**Finding a crystal with a given density of states near the Fermi level among crystals that contain tantalum**

Let us find, among 12 crystals that contain tantalum, one whose density of states near the Fermi level is 0.252 states/eV per atom within 0.030 states/eV per atom. We calculate the candidates one by one with HSE06 in the unnamed plane-wave code.

The candidates and their known mean atomic mass are as follows.

| candidate | structure | mean atomic mass (u) |
|---|---|---|
| Ta6AlNi | Pm-3 | 146 |
| Ta2WCN2 | Pm | 98 |
| TiTa3Si2 | Fmm2 | 108 |
| TaPd | R-3m | 144 |
| TaAg5 | C2/m | 120 |
| TaAl2N3O | Immm | 42 |
| TaVSi | P4/nmm | 87 |
| TaO2 | P4_2/mnm | 71 |
| TaGe | P2_13 | 127 |
| TaV2N3 | R32 | 54 |
| ZrTaN2 | Pmma | 75 |
| Ta2NbCN2 | Pm | 82 |

To choose the next candidate, we use a trend from earlier results for crystals that contain tantalum: where the mean atomic mass is higher, the density of states near the Fermi level is mostly higher too. The first candidate is ZrTaN2. Its density of states near the Fermi level comes out as 0.290 states/eV per atom. Since the result exceeds the target, the next candidate has a lower mean atomic mass. This is TaO2 (71 u), which gives 0.274 states/eV per atom. So this crystal is the one we were looking for.